Using the unnamed code with PBEsol, a series of runs for InN (wurtzite) was made to locate the thickness of a film with (10-10) faces that gives an electron affinity of 4.83 eV to within 0.02 eV. Runs are restricted to 6.1, 9.2, 12.3 and 15.3 Å.

Starting at 12.3 Å, the calculation yields 4.96 eV. This is above the target, and since a single run does not show which direction to take, a second run follows at 6.1 Å, giving 4.61 eV. A run at 9.2 Å, between 6.1 Å and 12.3 Å, whose results enclose the target, gives 4.84 eV. Thus 9.2 Å is the setting sought, with 4.84 eV, reached in three runs.